The task in this entry is to find the pressure at which the density of VZn3 (Cu3Au type) comes to 7.836 g/cm³, with a tolerance of 0.020 g/cm³. I use PBEsol in VASP. I can only run calculations at the following settings: 0, 2, 4 and 8 GPa.

I start at 0 GPa and obtain 7.685 g/cm³. The value so far is too low. Since pressure raises the density, I move to 4 GPa, which gives 7.901 g/cm³. A linear estimate from the last two runs puts the target near 2.8 GPa. I run at 2 GPa, the closest available setting, and get 7.794 g/cm³. No available setting meets the target. The neighbouring settings 2 GPa and 4 GPa give results on either side of 7.836 g/cm³, and neither is close enough. I report 2 GPa as the closest, with 7.794 g/cm³, and estimate by linear interpolation that the target would be reached at about 2.8 GPa.